**Strain normal to the plane of BaSrHf2O6 (P4/mmm) as a function of biaxial strain in the (001) plane**

The question addressed here is which biaxial strain in the (001) plane gives BaSrHf2O6 (P4/mmm) a strain normal to the plane of -1.3 %, with a tolerance of 0.1 %. The answer is obtained from r2SCAN+rVV10 calculations in VASP 6.6.1. The set of admissible settings is restricted to -3, -1.5, +1.5 and +3 %.

An initial calculation at -3 % yields 1.5 %. The present value is too high. As a crystal that is stretched in a plane usually gets thinner across it, the appropriate next setting is -1.5 %. The calculation at this setting gives 0.7 %. Moving in the same direction as before, the next run is made at +3 %. It gives -1.3 %. The deviation from -1.3 % is within the tolerance. The search is therefore complete after three runs.